The question for this entry: at which strain along [001] under uniaxial stress does the uniaxial stress of Ni3Sn2Sb2 (C2/m) reach 2.70 GPa, within 0.30 GPa? We answer it with r2SCAN calculations in the unnamed plane-wave code. Calculations can be done at -3, -1.5, +1.5 and +3 %, and at no other setting.

We start at +1.5 % and get 1.53 GPa. The current result is too low. It helps to recall that more stretching needs more tensile stress. Following that, we moved to +3 %, with a result of 2.86 GPa. That meets the target of 2.70 GPa within the tolerance, so no further runs are needed. For exactly 2.70 GPa, interpolation between the runs gives about +2.82 %.